We look for the strain along [0001] under uniaxial stress that brings the transverse strain of MoN (P6_3mc) to 0.67 % within 0.06 %, using PBE in VASP 6.6.1. Runs are possible at -2, -1, +1 and +2 %, and at no other setting.

We begin with -1 %. The result is 0.32 %. The current result is too low. We use the fact that a crystal that is stretched in one direction usually shrinks across it and choose -2 % as the next setting. This run gives 0.69 %. We accept this result, since it falls within the tolerance around the target 0.67 %. The search ends after two runs. Interpolation between the runs puts exactly 0.67 % at about -1.95 %.